**Tuning the band gap of W3MoS8 (P-6m2) by biaxial strain in the (0001) plane**

We ask at which biaxial strain in the (0001) plane the band gap of W3MoS8 (P-6m2) reaches 0.69 eV, within 0.02 eV. PBE+D3(BJ) calculations in VASP 6.6.1 answer this. Calculations are available only at -1.2, 0, +1.2 and +2.4 %.

At 0 %, the result is 0.83 eV.

The value lies above the target. A second run, at +1.2 %, gives 0.70 eV and shows the direction.

The target is reached within the tolerance. In total, two runs were made.